# In-plane stress of MnRh2O4 (spinel) and the biaxial strain in the (001) plane required for a given value

This entry determines, by calculations with PBEsol in VASP 6.6.1, the biaxial strain in the (001) plane that brings the in-plane stress of MnRh2O4 (spinel) to −5.269 GPa within 0.500 GPa. Calculations are available at the following settings only: -2.4, -1.2, +1.2 and +2.4 %.

At +2.4 %, the starting point, the result is 4.875 GPa. The last value was too high, and more stretching needs more tensile stress. Accordingly, +1.2 % is tried next and yields 2.472 GPa. The straight line through the two most recent results meets the target at about −2.7 %. The nearest possible setting is −2.4 %, and it gives −4.928 GPa. The result meets the target within the tolerance, and the search stops here, after three runs.